For SrZrO3 (cubic perovskite), we search for the biaxial strain in the (111) plane that gives a density of 5.18 g/cm³, within 0.01 g/cm³. Each run uses rigid-ion Morse in LAMMPS 22 Jul 2025. We can run the calculations only at 0, +1, +2 and +3 %.

Starting at 0 %, we obtain 5.24 g/cm³. With the value too high, we turn to +1 %, because stretching a crystal usually lowers its density. This run gives 5.18 g/cm³. The result falls within the tolerance, and we stop after two runs.